The task is to identify, among 14 crystals of space group P-62m, a crystal whose elastic constant C13 equals 125 GPa within 7 GPa. Calculations are performed with PET-OMat-S in UPET 0.3.1 for one candidate at a time. Values of the mean nearest-neighbour distance from earlier calculations are available for all candidates and are listed below.

| candidate | mean nearest-neighbour distance (Å) |
|---|---|
| Lu3Sc5Se | 3.0352 |
| RuWSi | 2.4465 |
| GaNi6Si2 | 2.3663 |
| AlRu3W3Si2 | 2.4721 |
| NiRuSi | 2.4309 |
| Cs5AgSe3 | 3.2032 |
| Pd6Si2Ge | 2.4903 |
| NbMoSi | 2.5760 |
| K5AgSe3 | 3.0133 |
| Mg10InPb | 3.1918 |
| TaN | 2.0949 |
| Ta6Si2B | 2.5581 |
| Ti6Sn2B | 2.5556 |
| MnPdSi | 2.4230 |

The choice of candidate follows a trend seen in earlier results for crystals of space group P-62m: where the mean nearest-neighbour distance is larger, the elastic constant C13 is mostly lower. The calculation for AlRu3W3Si2, the first candidate, yields 186 GPa. To bring the value down toward the target, a crystal with a larger mean nearest-neighbour distance is chosen next: K5AgSe3, at 3.0133 Å, which gives 0 GPa. The straight line through the last two results hits the target near 2.6496 Å in mean nearest-neighbour distance. Of the crystals left, NbMoSi is nearest, with 2.5760 Å. It comes out at 146 GPa. In total, three runs were carried out, and the search ends without locating the wanted crystal. From the trend in the results and the guiding rule, its mean nearest-neighbour distance ought to lie between 2.5760 Å and 3.0133 Å, but the remaining candidates all fall outside this window. The nearest value found belongs to NbMoSi and amounts to 146 GPa.